At which share of O replaced by S does BPO4 (I-4) reach a lattice parameter c of 6.6393 Å, within 0.0600 Å? This is answered with PBEsol calculations in VASP 6.6.1. Only the settings 0, 25, 50, 75 and 100 % are available for calculation.

A first calculation at 100 % gives 7.9558 Å. At the starting setting, which lies at one end of the range, the value came out too high. All remaining candidates lie on one side of this setting. Of these, 75 % was run next. Its result is 7.6961 Å. The last step went the right way but not far enough. The next run, further on at 25 %, gives 7.1187 Å. The change was in the right direction but too small. A run further on, at 0 %, gives 6.6738 Å. This result matches the target of 6.6393 Å within the tolerance. The search ends here, after four runs.

All runs described above are collected in the following table in chronological order.

```
share replaced (%)	c (Å)
100	7.9558
75	7.6961
25	7.1187
0	6.6738
```